So, for Al2CoNi (Cmmm), we're looking for the biaxial strain in the (001) plane where the mean nearest-neighbour distance comes out at 2.480 Å, within 0.001 Å. Each run is a PBE calculation in CP2K 2026.2. The runs available to us cover -0.5, 0, +0.5 and +1 %, and nothing in between.

Starting with 0 %, the result is 2.484 Å. So far the result is too high. We know that stretching a crystal usually moves its atoms apart. That points us to -0.5 %, which comes out at 2.481 Å. So we are within the tolerance of the target and can stop here.